There are 15 candidates, all of them crystals of space group Cmmm that contain platinum. We want one with a density of 12.293 g/cm³, accurate to 0.400 g/cm³. The calculations use PBEsol, run in VASP. We already have the mean atomic mass for each crystal. It is shown in the table.

```
candidate,mean atomic mass (u)
CaCu2Pt3,125.4
Fe2NiPt,91.4
SrPt3O6,76.9
FePt3,160.3
TiNi2PtSi8,48.8
CdPt3O6,79.4
ZnPt3O6,74.7
ScNi4Pt,79.1
MnFe2Ni2Pt3,108.7
Ti2Al6CuPt3,75.5
Co3PtSi8,49.7
PtIrO4,75.2
HgPt3O6,88.2
Mn2Co3Pt,80.3
Fe7CoPt8,125.7
```

Among crystals of space group Cmmm that contain platinum, a higher mean atomic mass mostly goes with a higher density. This is known from earlier results. It helps us choose the next candidate. First we take CdPt3O6. Its density is 11.286 g/cm³. Too low. Next comes HgPt3O6, with a higher mean atomic mass of 88.2 u. It yields 12.336 g/cm³. The result agrees with the target 12.293 g/cm³ within the tolerance. The search ends with this crystal after two runs.